Finding the strain along [1-100] under uniaxial stress that gives AlAgS2 (P3m1) the wanted maximum zone-centre phonon frequency without LO shift

Which strain along [1-100] under uniaxial stress gives AlAgS2 (P3m1) a maximum zone-centre phonon frequency without LO shift of 439.5 cm⁻¹, within 0.5 cm⁻¹? Calculations with PBEsol in the unnamed code settle this. The workflow accepts only -1, 0, +1 and +2 % as settings, so the answer has to come from this list.

The first run, at -1 %, gives 448.6 cm⁻¹. Our first run sits at an extreme setting, and its value comes out too high. Only settings on one side remain, so we try 0 % next, which gives 445.2 cm⁻¹. The linear estimate from the last two runs points to about +1.7 %, so we run the nearest setting, +2 %, and get 439.2 cm⁻¹. The result falls within the tolerance, and we stop after three runs.